Question: what share of Se replaced by As gives Ge2Se3S (C2) a lattice parameter b of 6.037 Å, within 0.006 Å? The runs below use PBE as implemented in the unnamed plane-wave code. Available settings: 0, 4.17, 8.33 and 16.67 %. Calculations at other settings are not possible.

My first run is at 16.67 %. It gives 5.959 Å. My first run used the setting at one end of the range, and its result came out too low. That leaves only settings on one side, so I ran 8.33 % next, which gives 6.000 Å. Drawing a straight line through the last two results puts the target near 0.8 %. At 0 %, the nearest setting, I obtain 6.075 Å. From a straight line through the last two points, the target lies at roughly 4.2 %. I use 4.17 % and get 6.039 Å. This result lies within the tolerance of the target, and I stop after four runs.